### Setting the minimum direct gap of BaAg2SnS4 (I222) by varying the biaxial strain in the (001) plane

Calculations with PBEsol in VASP are used to find the biaxial strain in the (001) plane at which the minimum direct gap of BaAg2SnS4 (I222) equals 0.697 eV within 0.007 eV. Runs are restricted to -0.5, 0, +0.5 and +1 %, and the search is confined to these settings.

First, 0 %: the run gives 0.676 eV. That is too low, and one run does not show which way to go, so a second run follows at -0.5 %. It gives 0.645 eV. The last two runs, joined by a straight line, point to about +0.34 %. At +0.5 %, the nearest available setting, the result is 0.709 eV. No available setting meets the tolerance. The target of 0.697 eV falls between the results of the adjacent settings 0 % and +0.5 %, with +0.5 % the closer at 0.709 eV. By linear interpolation the target would be reached at about +0.32 %.